# Control of the effective hole mass of Ga2In2Se3S (P3m1) by the biaxial strain in the (0001) plane

We ask at which biaxial strain in the (0001) plane the effective hole mass of Ga2In2Se3S (P3m1) reaches 0.324 mₑ within 0.005 mₑ, and answer this with PBE+D3(BJ) calculations in VASP. We compute this quantity only at -2.4, -1.2, 0 and +1.2 %.

We start at 0 % and obtain 0.359 mₑ.

This lies above the target, and one point cannot show how the value changes, so a second run follows at +1.2 %. It gives 0.324 mₑ.

This run satisfies the tolerance and completes the search.